We search 13 crystals of three elements for one with a band gap of 5.65 eV to within 0.20 eV. Candidates are calculated one after another using HSE06 in the unnamed plane-wave code. All structures used here were relaxed beforehand with r2SCAN. The mean atomic mass of each candidate is already known and is listed below.

```json
[
  {"candidate": "Ti2GaN (P6_3/mmc)", "mean atomic mass (u)": 44.87},
  {"candidate": "ZnSiP2 (I-42d)", "mean atomic mass (u)": 38.85},
  {"candidate": "Al7Sb4As3 (Cm)", "mean atomic mass (u)": 64.33},
  {"candidate": "Ca2MgSe3 (Cc)", "mean atomic mass (u)": 56.90},
  {"candidate": "TaVN2 (P-6)", "mean atomic mass (u)": 64.98},
  {"candidate": "ZrTiGe (I4/mmm)", "mean atomic mass (u)": 70.57},
  {"candidate": "LiCuCl2 (R-3m)", "mean atomic mass (u)": 35.35},
  {"candidate": "SrAs2O6 (P-31m)", "mean atomic mass (u)": 37.05},
  {"candidate": "InAg2Au (P4/mmm)", "mean atomic mass (u)": 131.88},
  {"candidate": "VPdPt (Fddd)", "mean atomic mass (u)": 117.48},
  {"candidate": "TiGe3O8 (Pmmm)", "mean atomic mass (u)": 32.81},
  {"candidate": "AlGa3Sb4 (Amm2)", "mean atomic mass (u)": 90.40},
  {"candidate": "AlCuW (Imma)", "mean atomic mass (u)": 91.46}
]
```

The choice of the next candidate follows a tendency seen in earlier results for crystals of three elements, where a higher mean atomic mass mostly goes with a smaller band gap. A first calculation for InAg2Au yields 0.00 eV. The result lies below the target. Moving to a lower mean atomic mass, we calculate SrAs2O6 (mean atomic mass 37.05 u) and find 5.59 eV. No further crystals need to be examined, since this one meets the target within the tolerance.